## On the biaxial strain in the (100) plane required for a given Fermi velocity of RbMnTe2 (I-4m2)

At what biaxial strain in the (100) plane does the Fermi velocity of RbMnTe2 (I-4m2) reach 3.58 ×10⁵ m/s, to within 0.01 ×10⁵ m/s? This question is addressed here by calculations with PBE in VASP. The set of settings at which calculations were possible is limited to 0, +1, +2 and +3 %.

The search begins at 0 %, where the value obtained is 3.69 ×10⁵ m/s. A value that is too high at an extreme setting leaves only one direction open. Accordingly, +2 % was examined next, and it gave 3.64 ×10⁵ m/s.

Although the previous step brought the value closer to the target, it did not go far enough. The next run is made further on, at +3 %, and yields 3.58 ×10⁵ m/s. This lies within the tolerance around the target of 3.58 ×10⁵ m/s, and the search ends after three runs.